**Adjusting the share of N replaced by S to reach a set lattice parameter a in Ta3NbN4 (Cmm2)**

Using PET-MAD-S 1.6+D3(BJ) in UPET 0.3.1, we determined the share of N replaced by S required for the lattice parameter a of Ta3NbN4 (Cmm2) to equal 5.95 Å within 0.01 Å. Runs are available at 0, 6.25, 12.5 and 25 % and at no other settings.

The first run was performed at 12.5 % and gave 5.84 Å. The result lies below the target. To establish the trend, a second point was calculated at 0 %, giving 5.72 Å. A straight line through the last two points reaches the target at about 24.0 %. The nearest available setting is 25 %, which gave 5.95 Å. The result is within the tolerance, and no further runs were needed. In total the search took three runs.